For WSiGe (I4mm), the task is to locate the thickness of a film with (110) faces that gives a surface energy of 1.57 J/m², with a tolerance of 0.01 J/m². The runs are done with SevenNet-l3i5 in SevenNet 0.13.0. Runs exist for 4.6, 7, 9.3 and 11.6 Å and for no other settings, so the question has to be answered on this grid.

A first calculation at 4.6 Å yields 1.11 J/m².

Since the first run, made at the end of the range, gave a value that was too low, every setting that could raise it lies on the same side. We take 9.3 Å next and find 1.57 J/m².

Since this lies within the tolerance, no further runs are needed. In total the search took two runs.